We are looking among 11 crystals that contain cadmium for one with an effective hole mass of 0.50 mₑ, to within 0.01 mₑ. Each candidate is calculated separately with LDA in Quantum ESPRESSO 7.5. The atomic positions and cell shapes used here were obtained earlier with PBEsol. From earlier calculations we already know the minimum direct gap of every candidate. Here they are:

| candidate | structure | minimum direct gap (eV) |
|---|---|---|
| CaZn2Cd3S6 | P3m1 | 1.232 |
| Cd2SeS | P-4m2 | 0.509 |
| ZnCd2SeS2 | P3m1 | 0.463 |
| CdS | wurtzite | 0.906 |
| Zn2BeCd3S6 | P3m1 | 1.254 |
| CdSe2O5 | C2/c | 3.213 |
| ZnCdSe2 | P3m1 | 0.481 |
| Be5CdSe6 | P3m1 | 1.342 |
| CdS | P6_3mc | 0.849 |
| ZnCd3Se4 | P-43m | 0.445 |
| Cd4SeS3 | Pm | 0.674 |

To pick candidates we lean on earlier results for crystals that contain cadmium: those with a larger minimum direct gap mostly have a larger effective hole mass.

The first candidate is ZnCd2SeS2. Its effective hole mass comes out as 0.24 mₑ.

To bring the value up we choose a larger minimum direct gap: CdS (wurtzite) has 0.906 eV and gives 0.28 mₑ.

Since we fell short, we look for a larger minimum direct gap. Be5CdSe6, at 1.342 eV, gives 0.51 mₑ.

That is within the tolerance, so this is the crystal we were looking for.